This search runs through 10 crystals of space group I4mm that contain indium one at a time, calculating the Young's modulus with PET-OMat-S in UPET 0.3.1, until one gives 88.03 GPa within 9.00 GPa. Each candidate has a volume per atom from earlier calculations. These are listed below.

| candidate | volume per atom (Å³) |
|---|---|
| LaInRh2Bi | 23.58 |
| AlIn3Co2Ni2 | 14.60 |
| ZrHfIn6 | 22.93 |
| InFeMo | 15.99 |
| YInAg | 23.71 |
| YSc2In2N5 | 12.85 |
| Al3InCo2Ni2 | 12.77 |
| SmInRh2Bi | 23.01 |
| YSc3In3N7 | 12.68 |
| InSnBi | 29.51 |

For crystals of space group I4mm that contain indium, earlier results link a larger volume per atom to a lower Young's modulus in most cases. Candidates are chosen with this in mind.

First, InFeMo is calculated. Result: 155.74 GPa. Too high. A crystal with a larger volume per atom is chosen, ZrHfIn6 (22.93 Å³), and gives 85.05 GPa. The search ends with this crystal.